## Locating a target band gap within crystals that contain strontium

The band gap of 8 crystals that contain strontium is computed candidate by candidate at the revPBE level in VASP until a value of 2.31 eV within 0.10 eV is obtained. The crystal structures had been relaxed beforehand with PBE.

The following table gives the mean atomic mass of each candidate, which is known in advance.

```
candidate   structure  mean atomic mass (u)
SrCoAgAs2      P4/nmm                  80.9
Sr2LaTaAs4       C2/m                  99.3
Sr3Hg2         P4/mbm                 132.8
Sr3ZrTi2O9     P4/mmm                  39.6
SrSc2TiO6         R32                  32.1
SrSc2ZrO6         R32                  36.5
Ba3SrNb2O9   P6_3/mmc                  55.3
SrSc2NbO6         R32                  36.6
```

Earlier results for crystals that contain strontium show that a higher mean atomic mass mostly goes with a smaller band gap, and this trend is used to guide the choice of candidates. For SrSc2NbO6, chosen as the starting candidate, the band gap is found to be 0.00 eV. As the result is too low, SrSc2TiO6 is calculated next, its mean atomic mass of 32.1 u being lower. It yields 2.26 eV. The target of 2.31 eV is thus met by this crystal, and no further candidates were examined.